Which of these 13 crystals of three elements has a minimum direct gap of 4.3 eV, within 0.2 eV? I calculated the minimum direct gap one candidate at a time with G0W0@PBE in VASP. Structures: relaxed earlier with LDA, then used as they were. The candidates, with their mean atomic mass, which is known already:

| candidate | mean atomic mass (u) |
|---|---|
| ZrTi3O8 (Cmmm) | 30.23 |
| Mg3ZnO4 (R-3m) | 25.29 |
| NaTlF4 (R-3m) | 50.56 |
| Al3AsP2 (P3m1) | 36.30 |
| NaICl2 (R-3m) | 55.20 |
| CaSnO3 (Amm2) | 41.36 |
| Al2AsP (R3m) | 39.96 |
| LiAlO2 (R-3m) | 16.48 |
| AlGa3P4 (P-43m) | 45.01 |
| Al2InAs3 (I-4m2) | 65.59 |
| Al3GaO6 (R3) | 24.67 |
| Al3GaSb4 (P-4m2) | 79.71 |
| SrAs2O6 (P-31m) | 37.05 |

Among crystals of three elements, a higher mean atomic mass has mostly gone with a smaller minimum direct gap in earlier results, so the search uses that as a guide.

First candidate: NaTlF4. Its minimum direct gap comes out at 6.0 eV. Too high. Going to a higher mean atomic mass, I picked Al2InAs3 (65.59 u), which gives 2.0 eV. A linear estimate from the two most recent results suggests a mean atomic mass of approximately 56.95 u. The nearest remaining candidate is NaICl2, with 55.20 u, which yields 4.4 eV. So this crystal is the one, and no further candidates need checking.